**Finding the biaxial strain in the (001) plane that gives Ti2NbVO8 (Pmmm) the wanted mean nearest-neighbour distance**

For Ti2NbVO8 (Pmmm), the biaxial strain in the (001) plane is varied until the mean nearest-neighbour distance is 1.974 Å within 0.001 Å. Each run is a PBE calculation in Quantum ESPRESSO 7.5. Calculations are available at -1.5, -1, -0.5 and 0 % and at no other settings.

At 0 % the result is 1.979 Å.

Stretching a crystal usually moves its atoms apart. With the current value too high, that points to -1 %, which gives 1.968 Å.

By a straight line through the last two points, the target lies at about -0.45 %. The run at -0.5 %, the closest setting available, gives 1.974 Å.

Target reached within the tolerance after three runs, so no further runs are needed.